Calculations with r2SCAN in VASP were used to determine the share of P replaced by As for which Be2SiGeP4 (I-4) reaches a longitudinal speed of sound of 6.0 km/s, within 0.1 km/s. Calculations are available only at 0, 25, 50, 75 and 100 %, so the answer is limited to these settings.

The first run, at 25 %, gives 7.4 km/s.

This is too high, and since one run does not show which way to go, we made a second run at 0 %, which gives 8.1 km/s.

A straight line through the last two runs reaches the target at about 75 %. The nearest available setting is 75 %, which gives 6.4 km/s.

From a straight line through the two latest points, the target should lie at about 93 %. The closest setting, 100 %, gives 6.0 km/s.

This is within the tolerance, which ends the search after four runs.